**Finding the biaxial strain in the (001) plane that gives MgF2 (rutile) a target band gap**

At what biaxial strain in the (001) plane does the band gap of MgF2 (rutile) reach 6.669 eV, to within 0.010 eV? This is answered with a series of PBE+D3 calculations in SIESTA 5.4.2. The permitted settings are fixed at -3.6, -2.4, -1.2 and 0 %, and no other values can be requested.

The search begins with a run at -2.4 %. The result is 6.820 eV. The result exceeds the target. To establish the direction, a further run is made at -3.6 %, returning 6.894 eV.

The last two runs, joined by a straight line, point to about 0.0 %. Running at the nearest available setting, 0 %, gives 6.666 eV. The run at 0 % gives 6.666 eV, which is close enough to 6.669 eV. In total, three runs were needed.